# Tuning the band gap of ZnO (wurtzite) by thickness of a film with (10-10) faces

The aim is to find the thickness of a film with (10-10) faces that brings the band gap of ZnO (wurtzite) to 2.6 eV, to within 0.1 eV. Each run is a calculation with r2SCANh+D4 in the unnamed plane-wave code. The crystal structures had been relaxed with PBE before these calculations. Calculations are available only at 5.7, 8.5, 11.4 and 14.2 Å.

Starting at 14.2 Å, the result is 2.0 eV. The search began at the end of the range of settings, where the result came out too low. This leaves settings on one side only. With 8.5 Å the calculation gives 2.3 eV. The last step helped but fell short, so 5.7 Å, further on, comes next. It yields 2.6 eV. That is close enough to the target of 2.6 eV, and the search stops here.

All the runs described above are collected in the following table, in the order they were carried out.

```
thickness (Å)  band gap (eV)
14.2                     2.0
8.5                      2.3
5.7                      2.6
```